## Finding the right minimum direct gap among crystals that contain selenium

We looked among 8 crystals that contain selenium for one whose minimum direct gap came to 0.5 eV, within 0.1 eV, calculating one candidate after another with revTPSS in VASP. All crystal structures had been relaxed beforehand using PBEsol.

Each candidate's mean atomic mass was already available and is listed below.

```
candidate              mean atomic mass (u)
Cd4Pb4SeS7 (Cm)                       98.86
ZnBe3Cd2Te3Se3 (P31m)                 78.08
Cd2TeSe (P3m1)                       107.85
LiYSe2 (R-3m)                         63.45
Ca4Te3Se (Pm-3m)                      77.76
HgPb3Te3Se (R3m)                     160.50
RuSe2 (Pnnm)                          86.34
LiInSe2 (I-42d)                       69.93
```

Previous calculations on crystals that contain selenium had shown a tendency for the minimum direct gap to be smaller when the mean atomic mass was higher. That tendency guided which candidate came next.

The calculation for RuSe2, the first candidate, gave 1.3 eV. Too high, and the search moved to a higher mean atomic mass, choosing Cd2TeSe (107.85 u), which gave 0.5 eV. This crystal met the target, and the search ended there.